## A search among films that contain tungsten for a given surface energy

Among 11 films that contain tungsten, a crystal is sought whose surface energy lies within 0.1 J/m² of 3.8 J/m². The surface energy is obtained candidate by candidate from LDA calculations in SIESTA 5.4.2. The candidates and their mean nearest-neighbour distances, as known from earlier calculations, are summarised below.

```
candidate    crystal structure    film  mean nearest-neighbour distance (Å)
TiWO4(100)             P-42_1m   9.6 Å                                1.880
W2Mo(001)                 Fmmm   6.7 Å                                2.652
WP(100)                   Pnma  14.2 Å                                2.436
TaW2(001)                 Fmmm  13.5 Å                                2.693
WO2(100)                rutile  12.3 Å                                1.927
WMo2(001)                 Fmmm  20.0 Å                                2.675
SrWO4(001)              I4_1/a  11.8 Å                                1.906
IrWO4(010)                Cmmm  10.0 Å                                1.942
SrW2O6(010)               C2/m   4.4 Å                                1.880
WN(10-10)             wurtzite  10.1 Å                                1.977
HfWO4(100)              P4/nmm   3.5 Å                                1.966
```

For films that contain tungsten, a larger mean nearest-neighbour distance has mostly been accompanied by a higher surface energy in earlier results. This relation is used to direct the search.

1. The first candidate is WO2(100), whose surface energy comes out as 2.3 J/m².
2. Since the value falls short of the target, the next candidate was chosen with a larger mean nearest-neighbour distance. This is WP(100), at 2.436 Å, and the result was 2.8 J/m².
3. Because the result is too low, a candidate with a larger mean nearest-neighbour distance followed, namely TaW2(001) with 2.693 Å. The calculated value is 3.8 J/m².

The result matches the target of 3.8 J/m², so this is the crystal that was looked for.